### Searching crystals of two elements for a target density

Candidates from a set of 12 crystals of two elements are calculated one at a time with PBEsol+D3(BJ) in GPAW 26.7.0, until one shows a density of 8.3 g/cm³ within 0.2 g/cm³.

The table below lists the mean atomic mass of each candidate, which is known beforehand.

| candidate | mean atomic mass (u) |
|---|---|
| TlCl (CsCl type) | 119.9 |
| PtS (P4_2/mmc) | 113.6 |
| TiB2 (P6/mmm) | 23.2 |
| ZnO (wurtzite) | 40.7 |
| AlCo3 (Cu3Au type) | 50.9 |
| Mo3Si (Pm-3n) | 79.0 |
| TaN (WC type) | 97.5 |
| Al2Pt (antifluorite) | 83.0 |
| Ti3Sn (Cu3Au type) | 65.6 |
| Li2Se (antifluorite) | 31.0 |
| TiTe2 (CdI2 type) | 101.0 |
| HgTe (Cmcm) | 164.1 |

For crystals of two elements, earlier results link a higher mean atomic mass to a higher density in most cases, which directs the search.

The search begins with TaN, which yields 15.5 g/cm³. The value exceeds the target, and we choose TiB2, whose mean atomic mass is lower at 23.2 u. It gives 4.7 g/cm³. The straight line through the last two results meets the target at a mean atomic mass of about 48.0 u, so AlCo3, with 50.9 u, comes next. It gives 7.9 g/cm³. The last two results place the target at a mean atomic mass of about 54.4 u on a straight line. Nearest among the remaining crystals is Ti3Sn (65.6 u), which gave 6.6 g/cm³. The calculation for Ti3Sn runs against the rule of thumb and moves away from the target, so factors besides mean atomic mass play a role. We continue. To bring the value up, we select Al2Pt, whose mean atomic mass of 83.0 u is higher, and obtain 8.3 g/cm³. This crystal therefore matches the target of 8.3 g/cm³, and the search stops after five runs.